Finding the share of Al replaced by Ga that gives Al2O3 (R-3c) a chosen mean nearest-neighbour distance

We want to find the share of Al replaced by Ga at which Al2O3 (R-3c) has a mean nearest-neighbour distance of 1.871 Å, with a tolerance of 0.004 Å. To do this, we run SevenNet-l3i5 calculations in SevenNet at several settings. Only a fixed set of settings is available for the runs, namely 0, 25, 50, 75 and 100 %.

We begin at 50 % and obtain 1.901 Å. We are above the target. To learn which way to go, we need a second run, and at 0 % it gives 1.873 Å. That is close enough to the target of 1.871 Å, and no further runs were needed. In total the search took two runs.